Which of 11 crystals of space group R-3m that contain antimony has a mean nearest-neighbour distance of 2.712 Å, to within 0.010 Å? To answer this, the mean nearest-neighbour distance is calculated with PBE in the unnamed plane-wave code for one candidate at a time. Known values of the mean atomic mass for all candidates are collected in the table below.

```
candidate	mean atomic mass (u)
Li4GaBSb2	43.98
MgGa2Sb2	81.45
NaAu4Sb2	150.63
NaCu4Sb2	74.38
InFe2Co4Sb	73.00
NaZn4Sb2	75.43
LiAg4Sb2	97.42
Ag4PbSb2	126.03
NaPt4Sb2	149.55
NaAg4Sb2	99.71
GdYSb2	122.42
```

The choice is guided by a trend in earlier results for crystals of space group R-3m that contain antimony: those with a higher mean atomic mass mostly show a larger mean nearest-neighbour distance.

NaCu4Sb2 is calculated first and gives 2.681 Å.

The result lies below the target. A candidate with a higher mean atomic mass is therefore selected, namely MgGa2Sb2, at 81.45 u, and its calculation yields 2.710 Å.

With this value, the crystal meets the target of 2.712 Å and the search is complete after two runs.